Among 14 crystals of four elements, the search is for one with a volume per atom of 10.519 Å³ within 0.800 Å³, using PET-OMAD-S calculations in UPET, one candidate at a time. For every candidate, the known mean atomic mass is given in the following table.

| candidate | mean atomic mass (u) |
|---|---|
| ZnSnPbSe4 (I-4) | 101 |
| Li2ScTaSe4 (P2/m) | 69 |
| Ga2InBAs4 (Pm) | 71 |
| Sc4AlInN6 (C2) | 34 |
| Ga2InSbAs2 (P3m1) | 88 |
| PdPtSiGe (Pmn2_1) | 101 |
| Al2GaAsP2 (I-4m2) | 43 |
| Al2Ga5Bi3As4 (R3m) | 95 |
| HgSiAsN (P3m1) | 79 |
| Au2SnPbTe4 (I-4) | 154 |
| BaSrHgP2 (P3m1) | 97 |
| Mg2GeSnSe6 (R3) | 71 |
| Hf3Ti2SiC6 (P31m) | 61 |
| ZrHf2TiN4 (P2/m) | 69 |

The choice draws on earlier results for crystals of four elements: those with a higher mean atomic mass mostly show a larger volume per atom. The first candidate is Ga2InSbAs2, with a volume per atom of 26.514 Å³. Too high. Next comes Sc4AlInN6, whose mean atomic mass is lower, at 34 u, and its result is 10.946 Å³. Its value matches the target of 10.519 Å³ within the tolerance, so the search ends here.